Screening crystals with the cubic Laves structure by elastic constant C12

Among 8 crystals with the cubic Laves structure, the target is an elastic constant C12 of 75.9 GPa to within 3.0 GPa. Calculations use r2SCAN in GPAW 26.7.0 and treat one candidate at a time.

Earlier calculations give the formation energy of each candidate, listed below.

```
candidate  formation energy (eV/atom)
SrPt2                           -0.93
CaPd2                           -0.72
LaAl2                           -0.55
LuAl2                           -0.55
Au2Bi                            0.02
LaPt2                           -1.15
YAl2                            -0.60
SrPd2                           -0.67
```

The search draws on a trend seen earlier for crystals with the cubic Laves structure: a higher formation energy mostly comes with a lower elastic constant C12. The first candidate is CaPd2, with an elastic constant C12 of 85.2 GPa. Since the value is above the target, the next candidate has a higher formation energy: YAl2 at -0.60 eV/atom, giving 33.6 GPa. The last two results, on a straight line, place the target near a formation energy of -0.70 eV/atom. We take SrPd2, the closest of the rest at -0.67 eV/atom, and obtain 74.0 GPa. The search therefore ends: this is the crystal sought.